# The volume per atom of LiMgPt4 (P-6) as a function of biaxial strain in the (0001) plane: locating a target value

The aim here is to find the biaxial strain in the (0001) plane at which the volume per atom of LiMgPt4 (P-6) comes to 15.34 Å³, within 0.03 Å³. Each step is a PBEsol calculation run in GPAW. Since calculations could be done at 0, +1.2, +2.4 and +3.6 % only, the question must be answered among these values.

Starting at +1.2 %, we find 14.90 Å³. Because stretching a crystal usually gives it more volume and the current value is too low, the search moves to +2.4 %. The result there is 15.12 Å³.

From a straight line through the two latest points, the target should lie at roughly +3.6 %. A run at +3.6 %, the nearest setting to this, yields 15.34 Å³. That is close enough to 15.34 Å³, and the search stops after three runs.